Calculations with Tersoff in LAMMPS 22 Jul 2025 are used to locate the pressure at which SiC (zinc blende) has a maximum zone-centre phonon frequency without LO shift of 1016.6 cm⁻¹, within 3.0 cm⁻¹. Calculations are available only at 0, 5, 10 and 15 GPa.

The initial run is made at 0 GPa and gives 989.9 cm⁻¹. A value that is too low at the extreme setting of the range leaves only one direction open. The search continued with 10 GPa and obtained 1039.8 cm⁻¹. A straight line through the last two runs reaches the target at about 5.4 GPa. The nearest available setting is 5 GPa, which gives 1015.7 cm⁻¹. This lies within the tolerance, and the search ends after three runs.

For reference, the runs described above are listed below in the sequence in which they were made.

```
pressure (GPa)	max. phonon at Γ, no LO shift (cm⁻¹)
0	989.9
10	1039.8
5	1015.7
```